The aim of this series of runs is to find the strain along [100] under uniaxial stress at which the volume per atom of CuS2 (Pnnm) reaches 17.377 Å³, within 0.004 Å³. Each run is a revPBE calculation in SIESTA. Calculations in this data set can be run only at 0, +0.5, +1 and +1.5 %, and no intermediate settings are available.

Starting at 0 %, the value obtained is 17.294 Å³. The value so far was too low, and since stretching a crystal usually gives it more volume, the search moved to +1 %, which gave 17.347 Å³. From a straight line through the previous two points, the target should lie at about +1.57 %. The run at +1.5 %, the closest setting available, returns 17.375 Å³. This is within the tolerance of the target, so the search ended here after three runs.